Tuning the band gap of CdF2 (fluorite) by biaxial strain in the (001) plane

For CdF2 (fluorite), the biaxial strain in the (001) plane is adjusted until the calculated band gap lies within 0.010 eV of 2.787 eV. All runs use PBEsol in GPAW 26.7.0. The set of permitted settings is restricted to 0, +0.8, +1.6 and +2.4 %.

A first calculation at 0 % returns 2.924 eV. An extreme setting was used first and gave a value above the target. The search is thus confined to the settings on the opposite side, of which +0.8 % is taken next. It yields 2.880 eV. A straight line through the two most recent runs puts the target at roughly +2.49 %. The next run uses +2.4 %, the closest possible setting, and yields 2.762 eV. The target lies between the results at +0.8 % and +2.4 %, so the next run is at +1.6 %, between the two. It gives 2.826 eV. Settings +1.6 % and +2.4 % are adjacent, and the target 2.787 eV falls between their results. Neither lies within the tolerance. Closest setting: +2.4 %, with 2.762 eV. Estimated setting for the target, by linear interpolation: about +2.09 %.